Which strain along [010] under uniaxial stress gives Hf3NbO8 (Cmmm) a density of 9.64 g/cm³, within 0.01 g/cm³? We answer this with PET-MAD-S 1.6 calculations in UPET. We restrict the search to 0, +1.5, +3 and +4.5 %, since these are the only settings at which a run is possible.

Our first setting is 0 %. It gives 9.84 g/cm³.

The value so far is too high. Since stretching a crystal usually lowers its density, we move to +3 %, which gives 9.64 g/cm³.

The result matches 9.64 g/cm³ within the tolerance, which ends the search.